## A screen of tantalum vacancies in crystals that contain carbon by defect formation energy

The task is to find, among 10 tantalum vacancies in crystals that contain carbon, one with a defect formation energy of 4.06 eV, to within 0.10 eV. Each candidate is calculated separately with r2SCAN in the unnamed plane-wave code. The table below lists the maximum shift of a host atom of each candidate, taken from earlier calculations.

| candidate | crystal structure | defect | max. shift of a host atom (Å) |
|---|---|---|---|
| TiTaC | Imma | Ta vacancy, cell of 23 atoms | 0.15 |
| TaNb2C3 | P2/m | Ta vacancy, cell of 23 atoms | 0.10 |
| HfTa2NbC4 | C2/m | Ta vacancy, cell of 31 atoms | 0.13 |
| ZrTaC2 | R-3m | Ta vacancy, cell of 27 atoms | 0.13 |
| Ta3Nb2C5 | R-3m | Ta vacancy (site 2 of 2), cell of 39 atoms | 0.10 |
| HfTa2C3 | Immm | Ta vacancy, cell of 29 atoms | 0.13 |
| TaNb2SiC4 | P3m1 | Ta vacancy, cell of 31 atoms | 0.12 |
| Ta2CN | P3m1 | Ta vacancy (next to 3 C and 1 N), cell of 35 atoms | 0.64 |
| TiTaCN | R3m | Ta vacancy, cell of 27 atoms | 0.16 |
| ZrTa2C3 | P-3m1 | Ta vacancy, cell of 23 atoms | 0.08 |

For tantalum vacancies in crystals that contain carbon, previous results suggest a simple guide: where the maximum shift of a host atom is larger, the defect formation energy is mostly lower. The candidates are picked with this in mind. The search starts with the Ta vacancy in TiTaCN, which gives 2.62 eV. The value is too low. A smaller maximum shift of a host atom should help, so the Ta vacancy in ZrTa2C3 (0.08 Å) is next. Its result is 5.62 eV. A straight line through the last two results puts the target at a maximum shift of a host atom of about 0.12 Å. Of the candidates left, the Ta vacancy in TaNb2SiC4 comes nearest (0.12 Å), and it gives 4.02 eV. This crystal meets the target of 4.06 eV, and the search stops after three runs.